**Crystals of space group Cmcm: screening for a given net spin moment per atom**

I looked for a crystal among 13 crystals of space group Cmcm with a net spin moment per atom of 1.19 μB, give or take 0.03 μB. Each candidate was calculated in turn with r2SCAN in VASP. I collected the volume per atom of the candidates from earlier calculations in this table:

```
candidate	volume per atom (Å³)
CrNiO4	11.36
TaFeO4	12.99
MnSeO4	13.14
TiCu2	13.11
MgVO3	13.86
NbCrO4	12.55
VFeO4	11.85
SrNiO2	13.89
Fe3NiB2	9.01
SrCuO2	14.32
VSe	18.46
CrHO2	8.41
FePO4	10.75
```

Among crystals of space group Cmcm, a larger volume per atom has mostly gone with a smaller net spin moment per atom in earlier results, so I let that guide which candidate to try. First candidate: SrNiO2, with 0.50 μB. That is too low, so next is a crystal with a smaller volume per atom: Fe3NiB2, with 9.01 Å³. It gives 1.20 μB. This crystal is the match, and the search is finished after two runs.